Search among point defects in crystals that contain carbon for a crystal with a prescribed defect formation energy

Among 10 point defects in crystals that contain carbon, one with a defect formation energy of 0.9 eV, within 0.2 eV, was sought. The defect formation energy was calculated for one candidate at a time with VASP 6.6.1 at the PBEsol level.

The outward shift of the neighbours of each candidate is known from earlier calculations and is listed below.

| candidate | crystal structure | defect | mean outward shift of neighbours (Å) |
|---|---|---|---|
| Zr2HfAlC4 | Pmmm | Al-on-Hf antisite, cell of 32 atoms | −0.01 |
| Si4C | R3m | Si vacancy (site 8 of 8), cell of 29 atoms | −0.47 |
| Ta4NbC5 | R-3m | Nb vacancy, cell of 39 atoms | 0.03 |
| NbSi2C3 | P3m1 | Si vacancy (site 1 of 2), cell of 23 atoms | 0.23 |
| Ba2Ag2CS | P-6m2 | Ba vacancy, cell of 23 atoms | −0.32 |
| TiTa3Nb2C3 | Cm | Ta vacancy (site 3 of 3), cell of 26 atoms | 0.08 |
| SnGeSiC | R3m | Sn-on-Si antisite, cell of 28 atoms | 0.17 |
| TaNbCN | P3m1 | N vacancy, cell of 35 atoms | 0.03 |
| Si5C | P3m1 | Si vacancy (site 2 of 5), cell of 23 atoms | −0.42 |
| Al4C3 | R-3m | C vacancy (5-fold site), +1.5% biaxial strain in the (0001) plane, cell of 48 atoms | 0.02 |

Earlier results for point defects in crystals that contain carbon show that those with a larger outward shift of the neighbours mostly have a higher defect formation energy. This is used to guide the choice of candidates.

The search was started with the Sn-on-Si antisite in SnGeSiC. Its defect formation energy was found to be 1.3 eV.

Since the last result was too high, a candidate with a smaller outward shift of the neighbours was taken. For the Ta vacancy in TiTa3Nb2C3 (0.08 Å), 5.2 eV was obtained.

Contrary to the rule of thumb, the result for the Ta vacancy in TiTa3Nb2C3 departed from the target. The outward shift of the neighbours alone is thus insufficient as a guide, and the search was continued. A result above the target was obtained, so the Si vacancy in Si4C was selected, having a smaller outward shift of the neighbours of −0.47 Å. The calculation gave 0.9 eV.

This crystal is therefore the one that was sought, and the search is ended.